## The density of crystals of space group R-3: looking for a target value

The question in this section is which of 12 crystals of space group R-3 has a density of 4.59 g/cm³, to within 0.10 g/cm³. The density was calculated one candidate at a time with PBE in VASP.

The table below gives the mean atomic mass of every candidate, which was known beforehand.

```
candidate  mean atomic mass (u)
CsBiF6                    56.98
Gd2MnAlO6                 49.24
V3CrTe6                   97.04
W3MoO12                   52.47
CaSnF6                    34.10
Ba2LaTaO6                 69.05
AgNbO3                    49.75
TaHO3                     45.99
La3YO6                    60.16
ZrTeH2O6                  31.68
ZnCdC2O6                  29.78
Tl6TeO6                  111.53
```

The choice of candidates was guided by earlier results for crystals of space group R-3, in which a higher mean atomic mass is mostly accompanied by a higher density.

First, Tl6TeO6 was calculated, and the result is 7.87 g/cm³.

As this is too high, a crystal with a lower mean atomic mass was needed, and AgNbO3, at 49.75 u, gives 5.94 g/cm³.

The value is above the target, so the next candidate has a lower mean atomic mass. This is ZrTeH2O6 (31.68 u), which gives 5.57 g/cm³.

Since the result is too high, I moved to ZnCdC2O6, whose mean atomic mass is lower at 29.78 u, and this gives 4.55 g/cm³.

This lies close enough to the target of 4.59 g/cm³, so the search ended with this crystal after four runs.